For MoSe2 (P6_3/mmc), we search for the biaxial strain in the (0001) plane that gives a band gap of 0.722 eV, within 0.005 eV. Each run uses LDA in PySCF. All structures come from a prior relaxation with PBE+D3(BJ). We pick the answer from -2, -1, 0, +1 and +2 %, because those are the only settings we can run.

We start at 0 % and get 0.697 eV. The value is too low. With only one run we cannot tell the direction, so a second run at -2 % follows and gives 0.758 eV. A straight line through the last two runs reaches the target at about -0.8 %. The nearest available setting is -1 %, which gives 0.725 eV. This meets the target of 0.722 eV within the tolerance, which ends the search after three runs.